In this exercise I search 9 crystals of space group P4/mmm that contain sulfur for a maximum zone-centre phonon frequency without LO shift of 323.6 cm⁻¹, within 9.0 cm⁻¹, calculating one candidate at a time with LDA in VASP. The mean atomic mass of each candidate is already known and listed below.

| candidate | mean atomic mass (u) |
|---|---|
| GaCuS2 | 49.3 |
| Pb2SeS | 131.4 |
| Mg3ZnS4 | 33.3 |
| Ge2SeS | 64.1 |
| NaTaSO2 | 53.6 |
| SnPbSeS | 109.2 |
| GeSnS2 | 63.9 |
| Cd2SeS | 84.0 |
| Sn2SeS | 87.1 |

In earlier results for crystals of space group P4/mmm that contain sulfur, the mean atomic mass and the maximum zone-centre phonon frequency without LO shift mostly move in opposite directions: a higher mean atomic mass usually means a lower maximum zone-centre phonon frequency without LO shift. I let this guide the search.

My first calculation is for Pb2SeS, which gives 100.7 cm⁻¹. I need a higher value, so I go to a crystal with a lower mean atomic mass. For Cd2SeS, with 84.0 u, I get 208.6 cm⁻¹. From a linear estimate through the last two results, I expect the target near a mean atomic mass of 33.5 u. The closest remaining candidate is Mg3ZnS4, at 33.3 u. It yields 329.9 cm⁻¹. So this crystal is the one I wanted, and I stop here.